# Biaxial strain in its plane required for a given minimum direct gap of BiSbSe3 (single layer)

The question is which biaxial strain in its plane brings the minimum direct gap of BiSbSe3 (single layer) to 1.824 eV, within 0.010 eV. It is answered by PBE0@PBE calculations carried out with GPAW 26.7.0. The calculations used crystal structures relaxed with PBEsol. Runs are available at 0, +1.2, +2.4 and +4.8 % and at no intermediate or further settings.

The first run, at +2.4 %, gives 1.753 eV. This is too low. Since one run does not show which direction to go, a second run is made at +4.8 %. It gives 1.584 eV. A linear estimate based on the last two runs gives +1.4 %. This is rounded to the nearest available setting, +1.2 %, which gives 1.821 eV. This is within the tolerance, so the search ends after three runs.